For 8 crystals of space group Cm that contain platinum, the aim is to find one with a bulk modulus of 172.6 GPa (tolerance 3.0 GPa). The bulk modulus was obtained one candidate at a time, using PBEsol in the unnamed code.

For each candidate, volume per atom is already known from earlier calculations and is listed here:

```
candidate,volume per atom (Å³)
NiPt3W,14.167
CrPd3Pt,14.315
FeCoNi4Pt3,12.193
Ni3PtW,12.280
TaAgPt3,15.585
CrPdPt3,14.294
TaAg2Pt2,15.860
TaAg3Pt,16.285
```

For crystals of space group Cm that contain platinum, earlier results show that a larger volume per atom mostly goes with a lower bulk modulus. This was used to guide the choice.

Starting with NiPt3W, a value of 295.7 GPa is found. As the result is above the target, TaAg3Pt was chosen next for its larger volume per atom (16.285 Å³). This gives 171.5 GPa. With the target of 172.6 GPa matched within tolerance, the search ends at this crystal after two runs.